# Locating the biaxial strain in the (001) plane that yields the required minimum direct gap in ScSbTe2Se (P2_1/m)

At which biaxial strain in the (001) plane does the minimum direct gap of ScSbTe2Se (P2_1/m) come to 1.116 eV, within 0.005 eV? Calculations with r2SCAN+D3(BJ), run in VASP, are used to find out. Results can only be obtained for -4.5, -3, -1.5 and 0 %.

The initial calculation, at 0 %, returns 1.131 eV. With the first result too high at an end of the range, only one side of the settings was left to try. Setting −1.5 % came next and yielded 1.118 eV. The result is within the tolerance, and no further runs are needed.